This brief searches 11 crystals that contain hafnium for one whose basal-plane product of resistivity and mean free path is 44.088 ×10⁻¹⁶ Ω m², to within 1.000 ×10⁻¹⁶ Ω m². Each candidate is calculated in turn with r2SCAN, using the unnamed code.

For each candidate, the volume per atom is already available from earlier calculations.

| candidate | volume per atom (Å³) |
|---|---|
| HfTaC (P3m1) | 14.9 |
| HfVWC2 (R3m) | 12.0 |
| HfWC2 (P-3m1) | 11.8 |
| ZrHf2C3 (I4/mmm) | 12.7 |
| Hf2NbCN2 (P3m1) | 11.6 |
| HfNbB2 (R-3m) | 13.1 |
| HfNbC2 (P-3m1) | 12.5 |
| Hf2TiSi3 (P-3m1) | 18.2 |
| HfTi2N3 (I4/mmm) | 10.3 |
| ScHfN2 (R-3m) | 11.5 |
| Hf2Al3Rh (R-3m) | 16.6 |

Within crystals that contain hafnium, those with a larger volume per atom have mostly shown a larger basal-plane product of resistivity and mean free path in earlier results, and this guides the search.

We start with ScHfN2, which gives 10.531 ×10⁻¹⁶ Ω m². The result lies below the target. The next candidate therefore has a larger volume per atom: Hf2TiSi3, at 18.2 Å³, which gives 44.153 ×10⁻¹⁶ Ω m². After two runs, the answer is Hf2TiSi3, whose value of 44.153 ×10⁻¹⁶ Ω m² agrees with the target of 44.088 ×10⁻¹⁶ Ω m².